### Candidates for a given minimum direct gap from single layers

Among 13 single layers, which one has a minimum direct gap of 2.7 eV? The tolerance is 0.1 eV. Candidates are calculated one after another with PBE in the unnamed plane-wave code.

The candidates and their mean nearest-neighbour distances, known from earlier calculations, are shown in the table below.

```
candidate,mean nearest-neighbour distance (Å)
Zr2PtSe3S3,2.526
GaSnBiSe4,2.818
SbAsTe2Se,2.848
PtSn2Se3S3,2.540
Zr3TiS8,2.505
GaSbTe2Se,2.610
PbF4,2.065
Al2SeS,2.400
InCl3,2.563
MgSn2O3,2.124
Sc4SeS5,2.498
Bi2As2Te2SeS3,2.669
Zr3HfS8,2.563
```

Earlier results indicate a rule for single layers. Those with a larger mean nearest-neighbour distance mostly show a smaller minimum direct gap. The search relies on this rule.

The first candidate is SbAsTe2Se. Its minimum direct gap comes out as 0.6 eV. Too low, so we move to a smaller mean nearest-neighbour distance. The candidate is Al2SeS, at 2.400 Å. The calculation yields 2.7 eV. This matches the target of 2.7 eV within the tolerance. It is the crystal that was sought.